To identify which of 9 crystals that contain oxygen reaches a band gap of 1.2 eV within 0.2 eV, the band gap is calculated candidate by candidate with PBE+D3(BJ) as implemented in GPAW. The calculations were carried out on structures that had already been relaxed with PBEsol.

The following table gives the mean atomic mass of every candidate, which is known in advance.

```
candidate,mean atomic mass (u)
Mg2GeH2O5 (Imm2),20.3
AgNO3 (R-3c),34.0
Sn2PbO3 (P2_1/m),82.1
AlIn3O6 (Cm),46.7
Si3SnO8 (C2/m),27.6
Na2ZnSnO4 (C2/m),36.8
Li2BeSiO4 (C222_1),14.4
SiP2O7 (P6_3/m),20.2
Al2O3 (R3m),20.4
```

Earlier results for crystals that contain oxygen show that those with a higher mean atomic mass mostly have a smaller band gap. This trend was used to guide the choice of candidates.

The first candidate is Na2ZnSnO4, for which a band gap of 1.7 eV is obtained.

The result lies above the target. Accordingly, AlIn3O6, whose mean atomic mass of 46.7 u is higher, is calculated next and gives 1.6 eV.

This result is too high, so a crystal with a higher mean atomic mass is taken next: Sn2PbO3, with a mean atomic mass of 82.1 u. It gives 0.2 eV.

After three runs, the search was concluded without a match. A mean atomic mass between 46.7 u and 82.1 u is indicated for the sought crystal by the guiding rule and the data collected, but no untried candidate lies within that range. The nearest result was that of AlIn3O6, 1.6 eV.